## Selection of a crystal with a target band gap from crystals that contain sulfur

Among 12 crystals that contain sulfur, a crystal is sought whose band gap equals 1.0 eV to within 0.1 eV. Candidates are calculated one after the other with revPBE in Elk 10.4.9. Prior to these calculations, all structures were relaxed with PBE.

For all candidates, the mean atomic mass is available beforehand. The values are as follows.

| candidate | mean atomic mass (u) |
|---|---|
| Cu2ZnSnS4 (I-42m) | 54.9 |
| Ge2TeS (P4/mmm) | 76.2 |
| KYS2 (R-3m) | 48.0 |
| KAg2PS4 (I-42m) | 51.8 |
| ZnCdSeS (Pmm2) | 72.2 |
| ZnPbSeS (Pmm2) | 95.9 |
| NaBiS2 (P4/mmm) | 74.0 |
| ZnS (P6_3mc) | 48.7 |
| LiYS2 (R-3m) | 40.0 |
| KNa2PS4 (I-42m) | 30.5 |
| LaAgSO (P4/nmm) | 73.7 |
| NaLaSO (P4/nmm) | 52.5 |

Among crystals that contain sulfur, a higher mean atomic mass has mostly gone with a smaller band gap in earlier results, and the search makes use of this.

For KYS2, the first candidate, the calculated band gap is 2.4 eV.

The result lies above the target. Moving to a higher mean atomic mass, the next candidate is ZnCdSeS, at 72.2 u, and it gives 1.0 eV.

The search is complete, since this crystal meets the target, 1.0 eV.